The question in this part is which of 14 crystals of four elements has a shear modulus of 17 GPa, within 2 GPa, where the shear modulus is calculated for one candidate at a time with PET-MAD-S 1.6+D3(BJ) in UPET. The table below gives the volume per atom for each candidate, taken from earlier calculations.

| candidate | structure | volume per atom (Å³) |
|---|---|---|
| ScAg2AsS4 | P2/m | 18.97 |
| Be3CdSeS3 | P3m1 | 17.27 |
| CsRb4Ca2As3 | I4/mmm | 35.80 |
| In4SbAsP2 | Pmm2 | 28.07 |
| Al6Sb3AsP2 | Cm | 24.86 |
| SiGe4SnN8 | Pm | 12.47 |
| Ga4SbAs2P | Cm | 23.19 |
| Cd3HgSeS3 | Pm | 25.99 |
| GaIn2As2P | P-4m2 | 25.18 |
| BaCd2SeC | P3m1 | 23.35 |
| BiSb3Te3Se3 | R3m | 30.34 |
| Al4GaAsP4 | R3m | 20.63 |
| YSc2AlN4 | R3m | 11.18 |
| Al2Ga2InAs5 | Cm | 23.51 |

Among crystals of four elements, previous results suggest that when the volume per atom is larger, the shear modulus is mostly lower, so this relation was used to select candidates.

1. The search begins with In4SbAsP2, for which the calculation gives 26 GPa.
2. Since the result is too high, I chose a crystal with a larger volume per atom next, namely BiSb3Te3Se3 (30.34 Å³), and it gives 18 GPa.

This value is sufficiently close to the target, so this crystal is the one the search was aiming for.